Searching crystals that contain zinc for a crystal with the wanted longitudinal speed of sound

You want to know which of 12 crystals that contain zinc comes to a longitudinal speed of sound of 4.860 km/s, give or take 0.200 km/s. I work through them one at a time with MACE-MPA-0 in MACE 0.3.16. The table below lists the mean atomic mass of each candidate, which is already known.

| candidate | structure | mean atomic mass (u) |
|---|---|---|
| Mg2ZnCdCu2O6 | Cm | 37.5 |
| ZnRuAs2 | R3m | 79.1 |
| Ca3ZnO4 | Cmmm | 31.2 |
| ZnCdHgSe3 | P3m1 | 102.5 |
| MgZnH4Se2O10 | P-1 | 22.9 |
| Zn2AlPN4 | I-4 | 30.6 |
| ZnCd2HgSe4 | Pm | 100.8 |
| Mg8ZnCdO10 | C2/m | 26.6 |
| ZnNi3C | Pm-3m | 50.7 |
| MnZnPd4 | P2_1/m | 91.0 |
| Zn8TeSe3S4 | P3m1 | 63.5 |
| Mg2ZnHgO4 | Amm2 | 47.3 |

Earlier results for crystals that contain zinc show that those with a higher mean atomic mass mostly have a lower longitudinal speed of sound, and I use that to guide the choice.

1. I start with ZnRuAs2, which gives 3.499 km/s.
2. Since the result lies below the target, I pick Mg2ZnHgO4, whose mean atomic mass is lower at 47.3 u. It gives 4.824 km/s.

This lies within the tolerance, so the search ends with this crystal after two runs.